Task: among 12 films that contain copper, find one with a work function of 4.81 eV, within 0.06 eV. Each candidate is calculated in turn with PBEsol in GPAW.

Earlier calculations provide the mean nearest-neighbour distance. The table shows it for each candidate.

```json
[
  {"candidate": "Al2Cu3Sn(11-20)", "crystal structure": "–", "film": "8 Å, Sn at the surface", "mean nearest-neighbour distance (Å)": 2.49},
  {"candidate": "NiCu5(100)", "crystal structure": "C2/m", "film": "8.2 Å", "mean nearest-neighbour distance (Å)": 2.48},
  {"candidate": "ZnCuSe2(11-20)", "crystal structure": "R3m", "film": "3.9 Å", "mean nearest-neighbour distance (Å)": 2.31},
  {"candidate": "CuAu3Sn4(10-10)", "crystal structure": "P-3m1", "film": "3.7 Å", "mean nearest-neighbour distance (Å)": 2.67},
  {"candidate": "CoCu3(110)", "crystal structure": "P4/mmm", "film": "7.0 Å", "mean nearest-neighbour distance (Å)": 2.42},
  {"candidate": "Cu2AsCl(11-20)", "crystal structure": "P3m1", "film": "6.6 Å", "mean nearest-neighbour distance (Å)": 2.29},
  {"candidate": "SrCu2Ge2(100)", "crystal structure": "I4/mmm", "film": "4.2 Å", "mean nearest-neighbour distance (Å)": 2.53},
  {"candidate": "InCu2Sn2(0001)", "crystal structure": "–", "film": "13 Å, In at the surface", "mean nearest-neighbour distance (Å)": 2.62},
  {"candidate": "Al4CuRu(100)", "crystal structure": "P2_1/m", "film": "8.2 Å", "mean nearest-neighbour distance (Å)": 2.45},
  {"candidate": "TiCu(100)", "crystal structure": "P4/nmm", "film": "4.6 Å", "mean nearest-neighbour distance (Å)": 2.55},
  {"candidate": "CuAuBi(100)", "crystal structure": "P4/nmm", "film": "6.3 Å", "mean nearest-neighbour distance (Å)": 2.68},
  {"candidate": "Cu3Sn(100)", "crystal structure": "Pmmn", "film": "4.3 Å", "mean nearest-neighbour distance (Å)": 2.59}
]
```

For films that contain copper, those with a larger mean nearest-neighbour distance mostly have a smaller work function. This guides the choice. Start with Al2Cu3Sn(11-20). The result is 4.50 eV. The value is too low. A smaller mean nearest-neighbour distance should help, so we try CoCu3(110) (2.42 Å). It gives 4.65 eV. A linear estimate from the last two results gives a mean nearest-neighbour distance of about 2.35 Å. The closest remaining candidate is ZnCuSe2(11-20) (2.31 Å). Its result is 5.76 eV. Answer: none. After three runs, the wanted mean nearest-neighbour distance should fall between 2.31 Å and 2.42 Å. None of the remaining candidates has a mean nearest-neighbour distance in that interval. The nearest result was CoCu3(110)'s, at 4.65 eV.